Finding the pressure at which Si3GeC2 (P3m1) reaches a target volume per atom

The aim here is to find the pressure at which the volume per atom of Si3GeC2 (P3m1) equals 12.81 Å³ to within 0.03 Å³. The calculations use LDA as implemented in CP2K. Calculations are available only at 0, 1.5, 3 and 4.5 GPa.

At 0 GPa, the starting point, the value is 13.22 Å³. So far the value is too high. It is known that pressure lowers the volume per atom. The next run accordingly used 3 GPa and obtained 12.82 Å³. This lies within the tolerance, and the search ends after two runs.